The biaxial strain in its plane is varied until the calculated band gap of CdI2 (single layer) comes within 0.01 eV of 2.39 eV. All runs use PBEsol in Quantum ESPRESSO. Runs are restricted to the settings -0.8, 0, +0.8 and +1.6 %.

The search begins at 0 %, where the result is 2.43 eV. The value lies above the target. To establish the direction, a second run is made at -0.8 %, with the result 2.39 eV. The target of 2.39 eV is reached at -0.8 %, with a value of 2.39 eV. This completes the search after two runs.